Calculations with PBE, carried out in Quantum ESPRESSO, were used to determine the pressure at which the mean nearest-neighbour distance of Sb (Pm-3m) equals 3.102 Å within 0.001 Å. Calculations are available only at the following settings: 0, 0.5, 1 and 1.5 GPa.

Starting at 0 GPa, the value obtained is 3.112 Å. As pressure usually brings the atoms closer together, and the value obtained so far was too high, the search continued with 1 GPa. The result was 3.093 Å.

A linear estimate from the last two results places the target near 0.53 GPa. The closest setting, 0.5 GPa, gives 3.102 Å. This is within the tolerance, and the search ends here.